The aim is a density of 8.388 g/cm³ for SrRu2PbO6 (Fm-3m), within 0.010 g/cm³, and the pressure needed for it is determined by calculation (PBEsol, VASP). Calculations can be carried out only at the following settings: 0, 1.5, 3 and 6 GPa.

A first run was made at 0 GPa, giving 8.147 g/cm³.

It is known that pressure raises the density. As the current value is too low, 3 GPa is chosen for the next run, and a value of 8.270 g/cm³ is obtained.

Drawing a straight line through the last two results gives about 5.9 GPa for the target. At 6 GPa, the nearest setting available, 8.387 g/cm³ was found.

The tolerance is met, so the search is ended here.